A target band gap among crystals of space group Fd-3m

Among 13 crystals of space group Fd-3m, we look for one with a band gap of 2.41 eV ± 0.30 eV. Candidates are calculated one by one with GLLB-SC in GPAW 26.7.0. Structure relaxation had been done beforehand with PBEsol. The mean atomic mass of each candidate is already known:

```
candidate,mean atomic mass (u)
CsAlO2,47.97
SnS2,60.94
Pb2SeS,131.36
Y2Hf2O7,58.80
CO2,14.67
RbAlO2,36.11
GeO2,34.88
Sn3N4,58.88
SnO2,50.24
SiO2,20.03
Si3N4,20.04
TiO2,26.62
ScGaN2,35.67
```

The choice follows a trend from earlier results for crystals of space group Fd-3m: where the mean atomic mass is higher, the band gap is mostly smaller.

SiO2 is calculated first and gives 10.04 eV. Since the value exceeds the target, we pick Pb2SeS, with a higher mean atomic mass of 131.36 u. Its result is 0.83 eV. The last result is below the target, so SnS2 follows, whose mean atomic mass of 60.94 u is lower. It yields 2.28 eV. With this result, the crystal fits the target of 2.41 eV, and no further candidates are needed. The search took three runs.